The task is to find which of 10 crystals of the WC type has a transverse speed of sound of 4.4 km/s, give or take 0.1 km/s. Each candidate is calculated in turn with PBE, using VASP. The starting point is the mean nearest-neighbour distance of each candidate, which earlier calculations have already supplied:

```
candidate  mean nearest-neighbour distance (Å)
HfS                                       2.61
CoCu                                      2.50
NiPd                                      2.63
ZnCd                                      2.91
CdAu                                      2.93
MoN                                       2.19
NbN                                       2.23
AgAu                                      2.94
MgCd                                      3.05
HfMn                                      2.83
```

For crystals of the WC type, earlier results suggest a useful rule: where the mean nearest-neighbour distance is larger, the transverse speed of sound is mostly lower. This helps decide which candidate to try.

For MgCd, tried first, the transverse speed of sound is 1.7 km/s. The result is below the target. Turning to a crystal with a smaller mean nearest-neighbour distance, we pick CoCu (2.50 Å) and get 2.7 km/s. To bring the value up toward the target, we take MoN, with a smaller mean nearest-neighbour distance of 2.19 Å. Its result is 4.4 km/s. The target of 4.4 km/s has now been reached closely enough, and this crystal ends the search after three runs.